At which strain along [100] under uniaxial stress does the mean nearest-neighbour distance of Ba2TiPbO6 (Amm2) reach 2.137 Å, within 0.001 Å? We answer this with MACE-MPA-0+D3(BJ) calculations in MACE 0.3.16. Calculations can be done at -4.5, -3, -1.5 and 0 % only.

The search begins at -4.5 %, which gives 2.120 Å. The current result is too low. It is known that stretching a crystal usually moves its atoms apart. This points to -3 %, which gives 2.129 Å. From a straight line through the last two points, the target lies at about -1.7 %. The run at -1.5 % gives 2.137 Å. The target is met within the tolerance, and the search is complete.